Find the strain along [001] under uniaxial stress at which MgSe2O5 (C2/c) has a volume per atom of 13.24 Å³, within 0.02 Å³. The runs use PET-OMat-S+D3(BJ) in UPET. Runs are possible only at -2.4, -1.2, 0, +1.2 and +2.4 %.

Start at 0 %: the result is 13.45 Å³. So far the result is too high, and stretching a crystal usually gives it more volume. This points to -2.4 %, which gives 13.25 Å³. This matches 13.24 Å³ within the tolerance, which ends the search.